At which strain along [100] under uniaxial stress does ZnSb (Pbca) have a volume per atom of 23.989 Å³, within 0.020 Å³? We answer this question with PBEsol calculations in the unnamed code. Our runs are limited to the settings -2, -1, 0, +1 and +2 %.

At -2 %, our first run yields 23.534 Å³. The current value is too low, and stretching a crystal usually gives it more volume. The next setting is therefore -1 %. It returns 23.645 Å³.

The last two runs suggest, by a straight line, that the target lies at about +2.1 %. We therefore run at +2 %, the closest available choice, and get 23.987 Å³. Since the value is within the tolerance, the search ends.